We want the biaxial strain in its plane at which PbSe (single layer) has a minimum direct gap of 1.28 eV. A deviation of up to 0.01 eV is acceptable. The calculations use PBE in Quantum ESPRESSO. These calculations use structures that were relaxed with PBEsol. Runs are available only at 0, +1.2, +2.4 and +4.8 %.

First run: at 0 %, the result is 1.22 eV.

The search starts at the edge of the range of settings. That first value is already too low. So every remaining candidate lies on one side. Next comes +2.4 %. The result is 1.35 eV.

Fitting a straight line to the last two runs gives about +1.1 %. So the next run is at +1.2 %. It gives 1.29 eV.

That result is close enough to the target of 1.28 eV. The search stops here.